The mean nearest-neighbour distance of Bi4AsIO4 (C2/m) was calculated with the unnamed code at the r2SCAN level for several values of the strain along [001] under uniaxial stress, until a value of 2.427 Å was reached within 0.001 Å. No runs are possible at settings other than -1.5, -0.75, 0, +0.75 and +1.5 %.

The search was started at 0 %, where 2.423 Å was found.

A second run at +0.75 % was made to determine the direction, since the first value was too low. It yielded 2.421 Å.

From a straight line through the two most recent points, the target is expected at about -1.50 %. The run at -1.5 %, the nearest available setting, yielded 2.427 Å.

With this value, the target is reproduced within the tolerance, and the search was terminated.